BiFeO3 (R3c): band gap against pressure

Aim: find the pressure at which BiFeO3 (R3c) has a band gap of 0.98 eV, within 0.01 eV. Method: PBE, run in GPAW. The choice is restricted to 0, 1.5, 3, 4.5 and 6 GPa.

The search begins at 6 GPa, which gives 0.94 eV. 3 GPa comes next and gives 1.02 eV. The opening run, made at the end of the range, came out too low, which left only one direction to search. Drawing a straight line through the last two results puts the target near 4.5 GPa. At 4.5 GPa, the nearest available, the value is 0.98 eV. This lies close enough to the target of 0.98 eV, and the search stops after three runs.